For TiO2 (P4_2/mnm), we search for the biaxial strain in the (110) plane that yields a strain normal to the plane of −0.51 % within 0.10 %, running Buckingham calculations in LAMMPS. Runs are available at -3, -1.5, +1.5 and +3 % and at no other settings.

The first run, at −3 %, gives 1.28 %.

The value so far is too high. Since a crystal that is stretched in a plane usually gets thinner across it, the search moves to +1.5 %, which gives −0.56 %. With this result inside the tolerance, the search concludes.